I looked for a crystal among 12 crystals of three elements whose band gap is 2.345 eV to within 0.200 eV, computing one at a time with HSEsol in VASP 6.6.1. All structures had been relaxed with PBEsol before these runs.

Known mean atomic mass of each candidate:

| candidate | mean atomic mass (u) |
|---|---|
| Zn2AsBr (P2) | 71.4 |
| HfTi3O8 (I-42m) | 37.5 |
| ZrTiN2 (P4/mmm) | 41.8 |
| TiSi2O6 (C222) | 22.2 |
| Ga2PN (Pmn2_1) | 46.1 |
| SrAuSb (P6_3/mmc) | 135.5 |
| InBiS2 (P3m1) | 97.0 |
| AgReO4 (I4_1/a) | 59.7 |
| AlGaO3 (R3c) | 28.9 |
| MgGeN2 (R3m) | 31.2 |
| In6TeO12 (R-3) | 53.1 |
| Cs2SnBr6 (Fm-3m) | 96.0 |

For crystals of three elements, previous calculations show mean atomic mass and band gap mostly moving in opposite directions: a higher mean atomic mass, a smaller band gap. The choice follows from that.

Starting with InBiS2: 1.416 eV. Fell short. Next, Cs2SnBr6, whose mean atomic mass is lower at 96.0 u, gives 2.327 eV. It matches 2.345 eV, which ends the search after two runs.